Question: which of 10 crystals of space group P4/mcc reaches a formation energy of -0.629 eV/atom, within 0.100 eV/atom? I compute candidates one by one using PBEsol in Quantum ESPRESSO.

Earlier calculations give the mean nearest-neighbour distance of each candidate:

<table>
<tr><th>candidate</th><th>mean nearest-neighbour distance (Å)</th></tr>
<tr><td>Nb4NiSi</td><td>2.55</td></tr>
<tr><td>Zr4AuP</td><td>2.71</td></tr>
<tr><td>Sr2TiSnO6</td><td>2.09</td></tr>
<tr><td>Nb4NiSn</td><td>2.58</td></tr>
<tr><td>Sr2TaGaO6</td><td>2.10</td></tr>
<tr><td>Sr2RuSnO6</td><td>2.11</td></tr>
<tr><td>ZrTiPb2O6</td><td>2.12</td></tr>
<tr><td>Sr2ZrTiO6</td><td>2.10</td></tr>
<tr><td>NbTe4</td><td>2.87</td></tr>
<tr><td>Ti4NiP</td><td>2.51</td></tr>
</table>

Within crystals of space group P4/mcc, earlier results link a larger mean nearest-neighbour distance to a higher formation energy in most cases. I let this steer the search. The search begins with Nb4NiSi, with a formation energy of -0.398 eV/atom. Too high. I pick Ti4NiP, with a smaller mean nearest-neighbour distance of 2.51 Å, and get -0.670 eV/atom. It matches the target of -0.629 eV/atom, and I stop after two runs.